Which of the crystals of space group Imm2 that contain oxygen reaches the wanted formation energy

Which of 13 crystals of space group Imm2 that contain oxygen has a formation energy of -3.13 eV/atom, within 0.07 eV/atom? The candidates were calculated one at a time with MACE-MPA-0 in MACE to answer this.

For each candidate, the volume per atom is already known from previous calculations and is shown below.

```json
[
  {"candidate": "Sr6SiGeO2", "volume per atom (Å³)": 25.7},
  {"candidate": "Cs2La2Sb2O", "volume per atom (Å³)": 34.5},
  {"candidate": "Ca3ZnO4", "volume per atom (Å³)": 15.7},
  {"candidate": "TiNbO4", "volume per atom (Å³)": 18.8},
  {"candidate": "SrZrAl2O6", "volume per atom (Å³)": 10.7},
  {"candidate": "MgZn2CdGe2O8", "volume per atom (Å³)": 11.6},
  {"candidate": "RbLaCuO3", "volume per atom (Å³)": 16.0},
  {"candidate": "Mg2SiH2O5", "volume per atom (Å³)": 12.0},
  {"candidate": "KLi2AuO2", "volume per atom (Å³)": 16.2},
  {"candidate": "CaRu2PbO6", "volume per atom (Å³)": 12.3},
  {"candidate": "HfTa2NbO8", "volume per atom (Å³)": 12.3},
  {"candidate": "Zn3CdSn2O8", "volume per atom (Å³)": 12.7},
  {"candidate": "Mg2ZnCdO4", "volume per atom (Å³)": 10.9}
]
```

Since earlier results for crystals of space group Imm2 that contain oxygen mostly pair a larger volume per atom with a higher formation energy, candidates were chosen with this in mind.

The search begins with Sr6SiGeO2, which gives a formation energy of -1.43 eV/atom.

The value is too high, which points to a crystal with a smaller volume per atom, and SrZrAl2O6, whose volume per atom is 10.7 Å³, yields -3.17 eV/atom.

The value is close enough to -3.13 eV/atom to identify this crystal as the one sought, after two runs.